This section determines the pressure for which the maximum zone-centre phonon frequency without LO shift of ThAu2 (P6/mmm) is 150 cm⁻¹ within 1 cm⁻¹. All runs use r2SCAN in VASP 6.6.1. Runs are available at 0, 1.5, 3, 4.5 and 6 GPa and at no intermediate or further settings.

The run at 0 GPa is the first and gives 143 cm⁻¹. With the first run at the edge of the range giving too low a value, the search could only move in one direction. 1.5 GPa was therefore used next and gave 146 cm⁻¹.

From the last two runs, a linear estimate gives roughly 3.5 GPa. The next run is therefore at 3 GPa, the nearest possible setting, and gives 149 cm⁻¹. Since this is close enough to 150 cm⁻¹, the search is complete.